The question is which of 14 crystals of space group P1 has a band gap of 4.1 eV, within 0.2 eV. The band gap is calculated one candidate at a time with PBE in VASP. For each candidate, the mean nearest-neighbour distance is already available from earlier calculations. These values are collected in the following table.

```
candidate,mean nearest-neighbour distance (Å)
Al10GaBN12,1.8339
Zr3HfS8,2.5410
Cs2NaLiSiO4,2.0671
Zn3CdHg2S6,2.4137
Li3TaTe4O12,1.9132
YScSiGeO7,1.7812
AlInP6O18,1.5593
Hf3WO8,2.0693
HfSnTeSe2S,2.5143
MgZnSiGeN4,1.8641
CsSrBr3,3.2386
HfTiSi2O8,1.7152
AlIn4SbAs4,2.6055
Mg4SiGe2SnN8,1.9043
```

The choice of candidates follows a trend seen in earlier results for crystals of space group P1. In these, a larger mean nearest-neighbour distance usually comes with a smaller band gap.

Candidate one is MgZnSiGeN4. Its calculated band gap is 2.8 eV. Too low, so we move to a smaller mean nearest-neighbour distance. The candidate is AlInP6O18, at 1.5593 Å. The calculation yields 4.7 eV. From a linear estimate through the last two points, the target lies at a mean nearest-neighbour distance of about 1.6556 Å. HfTiSi2O8, at 1.7152 Å, comes closest and returns 4.2 eV. The tolerance is met by this crystal. The search took three runs in total.